Determination of the number of layers at which GeO (P4/nmm) attains a target electron affinity

The number of layers at which the electron affinity of GeO (P4/nmm) reaches 4.09 eV, within 0.02 eV, was sought by calculations at the LDA level with GPAW 26.7.0. Structural relaxation had been performed with r2SCAN+rVV10 before the calculations reported here. Calculations can be performed only at the following settings: 1, 2, 3 and 5 layers.

The first run, at 5 layers, gave 4.15 eV. A value above the target was obtained in the first run, which used a setting at one end of the range. The search is therefore continued on the one remaining side, with 2 layers. The result is 4.00 eV. The runs at 2 layers and 5 layers lie on either side of the target. Accordingly, 3 layers was tried next, yielding 4.08 eV. The target of 4.09 eV is thus met within the tolerance, and the search is ended after three runs.